Calculations with Tersoff in LAMMPS are used to find a strain along [111] under uniaxial stress for GaN (zinc blende). At that setting, the density should equal 6.011 g/cm³ within 0.007 g/cm³. Calculations are available only at the following settings: -1.5, 0, +1.5 and +3 %.

The first run, at +1.5 %, gives 6.062 g/cm³.

So far the result is too high. It is known that stretching a crystal usually lowers its density. The search therefore moves to +3 %. The value there is 6.014 g/cm³. The result is close enough to 6.011 g/cm³. The search is complete after two runs.